# The biaxial strain in the (0001) plane at which ZrB2 (P6/mmm) reaches a chosen volume per atom

The task was to determine the biaxial strain in the (0001) plane that brings the volume per atom of ZrB2 (P6/mmm) to 9.89 Å³ within 0.03 Å³. I used rSCAN in VASP for this. Runs are possible only at the following settings: -3.6, -2.4, -1.2 and 0 %.

At 0 %, the first calculation gave 10.24 Å³. It is known that stretching a crystal usually gives it more volume. As the value was too high, the next run used -2.4 %, and the result was 9.89 Å³. With this result the target is met within the tolerance, after two runs.